### Searching crystals that contain cadmium for a given elastic constant C13

One at a time, 15 crystals that contain cadmium are calculated with PET-OMAD-S+D3(BJ) in UPET 0.3.1 until one has an elastic constant C13 of 49.98 GPa, within 0.70 GPa.

The mean nearest-neighbour distance of every candidate is already known from earlier calculations. The values are these.

```
candidate    structure  mean nearest-neighbour distance (Å)
MgCdHgS3          P3m1                                2.463
Mg4CdS5          I-4m2                                2.429
Mg2ZnCdSe4        P3m1                                2.502
Cd6SeS5          P-4m2                                2.510
Cd3Te2S           P3m1                                2.635
Mg2Cd2TeS3         R3m                                2.482
ZnCd2HgS4         P3m1                                2.425
CdZnS2            P3m1                                2.351
Zn2Cd4Se3S3       P3m1                                2.453
Zn5CdTe3Se3       P3m1                                2.494
Zn2Cd2TeS3        P3m1                                2.411
Cd5Te2Se2S         R3m                                2.608
CdTe          wurtzite                                2.776
Cd4SeS3           P3m1                                2.512
Mg2ZnCdS4         P3m1                                2.385
```

Among crystals that contain cadmium, a larger mean nearest-neighbour distance has mostly gone with a lower elastic constant C13 in earlier results. The search uses this as a guide, within crystals that contain cadmium.

The search starts with Cd4SeS3, whose elastic constant C13 comes out at 47.17 GPa.

Below the target, so the search moves to a smaller mean nearest-neighbour distance. Mg2Cd2TeS3, with 2.482 Å, gives 38.86 GPa.

For Mg2Cd2TeS3, the result moved away from the target rather than towards it. Mean nearest-neighbour distance is therefore not the whole story. The search continues. Since the value is too low, CdZnS2 is chosen for its smaller mean nearest-neighbour distance of 2.351 Å. Its result is 50.46 GPa.

Having found the crystal that meets the target, the search stops after three runs.